Which of 13 crystals that contain sulfur has a formation energy of -1.7814 eV/atom, within 0.0500 eV/atom? The formation energy is calculated for one candidate at a time with SevenNet-0+D3(BJ) in SevenNet.

From earlier calculations, the candidates have the following mean nearest-neighbour distances.

| candidate | mean nearest-neighbour distance (Å) |
|---|---|
| Zr2HfTiS8 (I-42m) | 2.48 |
| Al2SeS (P-6m2) | 2.37 |
| BiSI (Pnma) | 2.83 |
| Bi4S4ICl3 (Pm) | 2.75 |
| LiBS2 (I-42d) | 2.05 |
| In8TeSe4S3 (P3m1) | 2.64 |
| CdS (zinc blende) | 2.54 |
| Hf4SN4O (Cm) | 2.04 |
| Ga7InSe7S (P3m1) | 2.47 |
| Al4TeSeS2 (R3m) | 2.43 |
| ZrHf2S6 (P-31m) | 2.54 |
| Sb4Te2Se3S (Cm) | 2.86 |
| Bi4Te4SeS (P2/m) | 3.03 |

In earlier results for crystals that contain sulfur, those with a larger mean nearest-neighbour distance mostly showed a higher formation energy. Candidates are chosen with this in mind.

The first candidate, Sb4Te2Se3S, gives a formation energy of -0.2639 eV/atom. The value is too high. Hf4SN4O is calculated next, because its mean nearest-neighbour distance of 2.04 Å is smaller. The result is -1.7545 eV/atom. The search ends here, as this crystal fulfils the requirement.